Target: an electron affinity of 3.896 eV ± 0.010 eV for WSeS (single layer). Runs with WC in ABINIT 10.8.3 vary the strain along a shortest lattice vector under uniaxial stress until the target is met. The geometries are those relaxed beforehand with r2SCAN. Runs are possible only at 0, +1, +2 and +4 %.

Starting at 0 %, the calculation returns 3.756 eV. The opening run takes an extreme setting. Its value comes out too low, so only the settings on one side stay in play. Next is +2 %, which gives 3.896 eV. That is within the tolerance. The search ends after two runs.